**Selecting a crystal by transverse speed of sound from among crystals of space group I4/mmm**

Which of the 14 crystals of space group I4/mmm has a transverse speed of sound of 1.7 km/s, to within 0.1 km/s? The transverse speed of sound is calculated for one candidate at a time with PET-OMat-S in UPET.

The candidates and their mean nearest-neighbour distance, as found in earlier calculations, are as follows.

| candidate | mean nearest-neighbour distance (Å) |
|---|---|
| Sc2GaN3 | 2.1652 |
| Zr2Ta3N5 | 2.2211 |
| Hf4NbC5 | 2.2896 |
| Hf2Cr3N5 | 2.0638 |
| MnPt4 | 2.7278 |
| TiNb2N3 | 2.1320 |
| FeCo8Se4S4 | 2.2313 |
| Zr2HfN3 | 2.2542 |
| WSi2 | 2.6098 |
| TiZn2 | 2.7338 |
| Al2CoCu | 2.4903 |
| LaMo2B2 | 2.4577 |
| LaMn4In8 | 2.8237 |
| SnPb4Se5 | 3.0702 |

The search draws on a trend seen in earlier results for crystals of space group I4/mmm, where a larger mean nearest-neighbour distance mostly comes with a lower transverse speed of sound.

The search starts with TiZn2. Its transverse speed of sound comes out at 2.8 km/s. Since the value is too high, SnPb4Se5 is tried next because of its larger mean nearest-neighbour distance of 3.0702 Å. Its result is 1.7 km/s. This is the crystal the search was looking for, so it ends here.